Task: find the pressure at which Ba2LaTaO6 (C2/m) has a density of 7.22 g/cm³ (tolerance 0.02 g/cm³). Calculations are run with r2SCAN in the unnamed code. The available settings are limited to 0, 2.5, 5 and 10 GPa.

The first run is made at 5 GPa. Result: 7.34 g/cm³. Result so far: too high. It is known that pressure raises the density. Accordingly, 2.5 GPa was run next and gave 7.21 g/cm³.

This is within the tolerance, and the search ends. The interpolated setting for 7.22 g/cm³ is about 2.69 GPa.